Which of 9 films with (110) faces has an electron affinity of 3.659 eV, within 0.080 eV? The electron affinity is calculated for one candidate at a time with PBEsol in VASP. For each candidate, the band gap is already known from previous calculations and is listed below.

| candidate | crystal structure | film | band gap (eV) |
|---|---|---|---|
| Rb2IBr(110) | P4/mmm | 7.1 Å | 4.114 |
| NaC(110) | I4_1/acd | 11.8 Å | 3.102 |
| Si(110) | diamond | 11.5 Å, H-capped | 0.842 |
| SrTe(110) | rock salt | 14.0 Å | 1.432 |
| HfSiO4(110) | I4_1/amd | 4.7 Å | 4.003 |
| Ga2InAs3(110) | Cmc2_1 | 4.0 Å | 1.881 |
| Cd2SeS(110) | P4/mmm | 5.5 Å | 0.661 |
| ZnTe(110) | zinc blende | 4.3 Å | 2.313 |
| LaTaN2O(110) | Fmmm | 11.2 Å | 1.148 |

The choice of candidates is guided by earlier results for films with (110) faces: there, a larger band gap mostly comes with a smaller electron affinity. The first calculation is for NaC(110). Its electron affinity comes out as 1.832 eV. Because the value is too low, the search turns to Cd2SeS(110), which has a smaller band gap (0.661 eV). The calculation gives 4.631 eV. From the last two points, a straight line predicts a band gap of roughly 1.509 eV. The nearest remaining crystal is SrTe(110), with 1.432 eV. It yields 2.744 eV. The last two results, joined by a straight line, meet the target at a band gap of about 1.058 eV. Of the remaining crystals, LaTaN2O(110) (1.148 eV) is closest. It gives 3.637 eV. That meets the target of 3.659 eV within the tolerance, and the search stops after four runs.